At which strain along [1-100] under uniaxial stress does the density of Hf2AgIrSn2 (R3m) come to 11.59 g/cm³, within 0.01 g/cm³? This is answered with PET-OMat-S+D3(BJ) in UPET 0.3.1. Values can be obtained at -1.6, -0.8, 0, +0.8 and +1.6 %, but not in between.

The first setting is -1.6 %. It gives 11.62 g/cm³. The result so far is too high. Since stretching a crystal usually lowers its density, the next setting is -0.8 %. It gives 11.59 g/cm³. This is within the tolerance. The search ends here.